Which of 10 crystals of space group R3m that contain sulfur has a band gap of 1.31 eV, within 0.09 eV? Candidates were calculated one at a time using LDA in CP2K. The formation energy of each candidate was already known from earlier calculations and is listed below.

| candidate | formation energy (eV/atom) |
|---|---|
| Zn5Te4S | -0.4787 |
| Bi2Sb2Te3S3 | -0.2751 |
| In4TeSe2S | -0.4617 |
| Hg5Te4S | -0.1445 |
| Cd5Te4S | -0.3986 |
| InSbTe2S | -0.2833 |
| Mg2Zn3S5 | -1.1201 |
| MgZnCd2S4 | -0.9061 |
| TiSn3Se4S4 | -0.5791 |
| Mg5Se2S3 | -1.3215 |

For crystals of space group R3m that contain sulfur, earlier results indicated that the band gap was mostly smaller where the formation energy was higher. The search made use of this. The initial candidate, TiSn3Se4S4, yielded a band gap of 0.00 eV. To bring the value up, a lower formation energy was needed. Mg2Zn3S5, at -1.1201 eV/atom, was calculated and returned 2.17 eV. By linear estimate, the target corresponded to a formation energy of about -0.9057 eV/atom. MgZnCd2S4 was the closest remaining match at -0.9061 eV/atom and gave 1.37 eV. The requirement was met, and no further crystals were examined.